### Finding the shear strain between [110] and [001] that gives AlP (zinc blende) a chosen band gap

We look for the shear strain between [110] and [001] that brings the band gap of AlP (zinc blende) to 1.555 eV, allowing a tolerance of 0.009 eV. The calculations use PBE in SIESTA. Since calculations could be done at 0, +1.12, +2.25 and +3.38 % only, the question must be answered among these values.

Starting at 0 %, we find 1.611 eV.

The first run used a setting at the end of the available range, and its result was too high. Only settings on one side therefore remain, and the next to try is +1.12 %, which gives 1.561 eV.

The result is therefore acceptable and no further runs are needed.